This section follows a search for the share of Co replaced by Ir that gives CoSn (P6/mmm) a lattice parameter c of 4.388 Å, within 0.010 Å, the lattice parameter c being calculated with PET-OMat-S in UPET. The search is confined to the settings 0, 33.3, 66.7 and 100 %, since these are the only ones at which a run can be made.

We begin at 0 %, where the calculation gives 4.240 Å.
The search began at an end of the available settings, where the result proved too low. With every remaining option on the opposite side, the natural next step was 66.7 %, and it produced 4.366 Å.
Since the last step moved towards the target without reaching it, the setting is carried on to 100 %, which yields 4.421 Å.
Although the results for 66.7 % and 100 %, which are neighbours among the available settings, bracket 4.388 Å, neither falls within the tolerance, and the search closes without success. The closer result belongs to 66.7 %, at 4.366 Å, and a linear interpolation places the target at roughly 80 %.